## NbSiC2 (P6_3mc): determination of the thickness of a film with (10-10) faces that yields a target surface energy

This section describes a search for the thickness of a film with (10-10) faces that brings the surface energy of NbSiC2 (P6_3mc) to 1.69 J/m², with a tolerance of 0.01 J/m². All runs use LDA in Quantum ESPRESSO 7.5. The available settings are limited to 5.5, 8.3, 11 and 13.8 Å, and no runs are possible at other values.

Starting at 11 Å, the first result is 1.78 J/m². As the value exceeds the target and the direction of change is not yet known, a further run at 5.5 Å is carried out. It yields 1.92 J/m². Moving in the opposite direction, a run at 13.8 Å is made, giving 1.70 J/m². The target is thereby met within the tolerance, so no further runs are made.